## The share of Cu replaced by Au at which CuSn (NiAs type) reaches a desired volume per atom

To find where the volume per atom of CuSn (NiAs type) comes to 19.60 Å³, within 0.20 Å³, we vary the share of Cu replaced by Au and calculate each setting with PET-MAD-S 1.6 in UPET 0.3.1. We can compute the crystal only at 0, 25, 50, 75 and 100 %.

Starting at 0 %, we get 18.68 Å³. The search starts at an extreme setting, and the value there is too low. That leaves only one direction to go. Setting 25 % comes next and yields 19.71 Å³. That meets the target of 19.60 Å³ within the tolerance, so no further runs are needed. An interpolation between the runs places exactly 19.60 Å³ near 22.3 %.